## Which of the crystals that contain cerium has the wanted Young's modulus?

The question here is which of 12 crystals that contain cerium reaches a Young's modulus of 268.12 GPa, give or take 7.00 GPa. We calculated the Young's modulus one candidate at a time, using PBEsol in VASP 6.6.1. Earlier calculations give us the formation energy of each candidate, listed in the following table.

\begin{tabular}{lrr}
\hline
candidate & structure & formation energy (eV/atom) \\
\hline
CeIr3B & Pm-3m & -0.5193 \\
CeRh3B & Pm-3m & -0.7349 \\
Ce3InO & Pm-3m & -1.3371 \\
NaCeTi2O6 & Fm-3m & -3.0450 \\
CeS & rock salt & -2.0855 \\
CeIrAs & P6\_3/mmc & -0.9835 \\
RbCeSeO & Pmm2 & -1.8384 \\
Ce2ZrS6 & P-3m1 & -1.6638 \\
Ba2CeRuO6 & Fm-3m & -2.5880 \\
Ce2SnO6 & P-3m1 & -2.8384 \\
CePt & CsCl type & -0.8406 \\
CeO2 & fluorite & -3.5553 \\
\hline
\end{tabular}

For crystals that contain cerium, a higher formation energy usually goes along with a lower Young's modulus, based on earlier results. This helped us choose the next candidate.

For RbCeSeO, our first candidate, we get a Young's modulus of 28.39 GPa. This is lower than we want, so we went to NaCeTi2O6, whose formation energy of -3.0450 eV/atom is lower. We get 268.36 GPa. This crystal fits the target of 268.12 GPa, and the search ends after two runs.